Looking for the biaxial strain in the (001) plane that gives Si3GeO8 (C2) the wanted minimum direct gap

We want the minimum direct gap of Si3GeO8 (C2) at 6.75 eV, within 0.01 eV, and need the biaxial strain in the (001) plane that gets us there. Method: HSE06@PBE, program: GPAW 26.7.0. Before these calculations, all structures had been relaxed with r2SCAN. The available settings are limited to -2.4, -1.2, 0, +1.2 and +2.4 %, and the answer must be sought among these.

At 0 % the first run comes out at 6.83 eV.

Above target. A second run at -1.2 % should show the direction. It gives 6.86 eV.

The linear estimate says about +3.2 %. We ran the nearest available setting, +2.4 %, and got 6.75 eV.

Close enough to 6.75 eV, so we're done.